## Point defects in crystals that contain aluminium selected by their change in volume per atom

The aim is to find, among 10 point defects in crystals that contain aluminium, a crystal with a change in volume per atom of 3.91 %, allowing 0.20 %. Calculations with GFN1-xTB in tblite are done for one candidate after another. For each candidate, the table below lists the distance to the site's neighbours obtained in earlier calculations.

| candidate | crystal structure | defect | mean distance to neighbours (Å) |
|---|---|---|---|
| Al2Ga4As3P3 | Pm | Se-doped, cell of 24 atoms | 2.54 |
| AlGaInP3 | P3m1 | S-doped, cell of 24 atoms | 2.57 |
| Al4AsP3 | Amm2 | Mg-doped, −1.2% biaxial strain in the (001) plane, cell of 32 atoms | 2.49 |
| Al2Ga2InAs5 | R3m | 25% Si | 2.37 |
| Ga3AlAs4 | P-4m2 | Ge-doped, +1% biaxial strain in the (001) plane, cell of 32 atoms | 2.61 |
| Al3GaAsP3 | Cm | Si-doped, −1% biaxial strain in the (001) plane, cell of 32 atoms | 2.31 |
| AlAs | zinc blende | Br-doped, cell of 54 atoms | 2.86 |
| AlIn4As2P3 | R3m | 11.1% C | 2.20 |
| Al2GaAs3 | P3m1 | In-doped, cell of 48 atoms | 2.63 |
| AlP | zinc blende | Ga-doped, cell of 32 atoms | 2.47 |

Among point defects in crystals that contain aluminium, a larger distance to the site's neighbours has mostly gone together with a larger change in volume per atom in earlier results, and the search makes use of this.

For S-doped AlGaInP3, the first candidate, the calculated change in volume per atom is 1.15 %. This is too low, so a crystal with a larger distance to the site's neighbours is chosen next: Br-doped AlAs, with a distance to the site's neighbours of 2.86 Å. It gives 4.01 %. That crystal meets the target within the tolerance, so the search concludes here, having taken two runs.